The biaxial strain in the (010) plane is to be found at which Si4Ge11Sn (Pm) has a density of 4.715 g/cm³, within 0.010 g/cm³. Calculations are done with PBEsol in GPAW. Runs are restricted to the settings -1, 0, +1 and +2 %.

The first run is made at 0 %. Result: 4.687 g/cm³.

So far the result is too low. It is known that stretching a crystal usually lowers its density. The next setting was therefore −1 %, which gave 4.753 g/cm³. The search ends without a match. Between −1 % and 0 %, which are adjacent settings, the target of 4.715 g/cm³ is crossed, but neither result is within the tolerance. Closest: 0 %, giving 4.687 g/cm³. By linear interpolation, the target would be reached at about −0.4 %.